# Selecting one of the crystals that contain selenium by its band gap

Target: a band gap of 0.280 eV ± 0.060 eV. Candidates: 10 crystals that contain selenium. Method: WC, FLEUR MaX-R8.1, one candidate per run. Structural relaxation preceded these calculations and was done with r2SCAN.

The candidates with their known mean atomic mass are as follows.

| candidate | structure | mean atomic mass (u) |
|---|---|---|
| MnBeSe2 | P-4m2 | 55.47 |
| Ca3SnSe4 | Pmmm | 69.35 |
| Zn3SeS2 | P3m1 | 56.54 |
| CdSn2Pb3Se6 | Cmmm | 120.44 |
| Zn4TeSe3 | Pm-3m | 78.25 |
| Ca3GeSe4 | Pmmm | 63.59 |
| MgZnSe2 | P-4m2 | 61.91 |
| Cd2TeSe | P-4m2 | 107.85 |
| Bi2Se3 | R-3m | 130.97 |
| AlCd2CuSe4 | I-4 | 78.90 |

Earlier results for crystals that contain selenium show that those with a higher mean atomic mass mostly have a smaller band gap. This guides the choice of candidates.

The first candidate is AlCd2CuSe4, and its band gap comes out at 0.358 eV. This is too high, so a crystal with a higher mean atomic mass is taken next: Cd2TeSe, with 107.85 u. It gives 0.314 eV. That identifies the crystal in question, and the search stops here.